### Dependence of the electron affinity of PbI2 (P6_3mc) on the number of layers

Calculations with rev-vdW-DF2, performed in VASP 6.6.1, are used to find the number of layers at which PbI2 (P6_3mc) has an electron affinity of 4.083 eV, allowing a deviation of 0.003 eV. Calculations are available only at the settings 1, 2, 3 and 4 layers.

The initial run is made at 2 layers and gives 4.050 eV.

The first result falls short of the target. To learn which way the value changes, a second run is made at 1 layer, and it yields 3.984 eV.

Moving the setting this way made the result worse, so the next run is placed on the other side, at 3 layers, where it gives 4.082 eV.

This meets the target of 4.083 eV within the tolerance, and the search concludes after three runs.